### Tuning the density of MnFe2Co2NiPdPt (R3m) by pressure

The pressure giving MnFe2Co2NiPdPt (R3m) a density of 11.3 g/cm³ (within 0.1 g/cm³) is sought. Each run uses PBE in the unnamed code. Runs are available only at 0, 3, 6 and 12 GPa.

At 0 GPa: 10.3 g/cm³.
Because pressure raises the density, a value that is too low calls for a step toward 3 GPa. Run at 3 GPa: 10.5 g/cm³.
A line through the last two results gives about 15.0 GPa. Nearest setting is 12 GPa, result 11.3 g/cm³.
That meets the tolerance. No further runs needed.